Question: which of the 11 crystals of space group P-6m2 reaches an elastic constant C12 of 56.2 GPa, within 5.0 GPa? It is answered by calculating one candidate at a time with PET-OMat-S in UPET.

From earlier calculations, the candidates have the mean nearest-neighbour distances shown in the table.

```json
[
  {"candidate": "ScGaIn2O6", "mean nearest-neighbour distance (Å)": 2.0591},
  {"candidate": "CoCuSn2", "mean nearest-neighbour distance (Å)": 2.5681},
  {"candidate": "Cu2AgSb", "mean nearest-neighbour distance (Å)": 2.5922},
  {"candidate": "Rb6AsP", "mean nearest-neighbour distance (Å)": 3.5319},
  {"candidate": "Li6CS", "mean nearest-neighbour distance (Å)": 2.1550},
  {"candidate": "TaNb2N3", "mean nearest-neighbour distance (Å)": 2.2367},
  {"candidate": "Ni3Pd", "mean nearest-neighbour distance (Å)": 2.4960},
  {"candidate": "RbAl6Au4", "mean nearest-neighbour distance (Å)": 2.7407},
  {"candidate": "ScCrInC", "mean nearest-neighbour distance (Å)": 2.3357},
  {"candidate": "CdNi2Ag2Ge", "mean nearest-neighbour distance (Å)": 2.6057},
  {"candidate": "SrCdGe", "mean nearest-neighbour distance (Å)": 2.9516}
]
```

Among crystals of space group P-6m2, a larger mean nearest-neighbour distance has mostly gone with a lower elastic constant C12 in earlier results, so the search uses this as a guide.

Candidate one, ScCrInC, has an elastic constant C12 of 74.2 GPa. Too high. Next is Ni3Pd, chosen for its larger mean nearest-neighbour distance of 2.4960 Å, and it gives 151.6 GPa. The rule of thumb fails for Ni3Pd, whose result moved away from the target. Since mean nearest-neighbour distance does not settle it alone, the search goes on. Since the value is too high, the search moves to a larger mean nearest-neighbour distance. The choice is SrCdGe (2.9516 Å), which gives 29.6 GPa. A straight line through the last two results puts the target at a mean nearest-neighbour distance of about 2.8523 Å. Of the crystals left, RbAl6Au4 comes nearest (2.7407 Å) and gives 56.2 GPa. This is the crystal that was looked for, so the search ends here.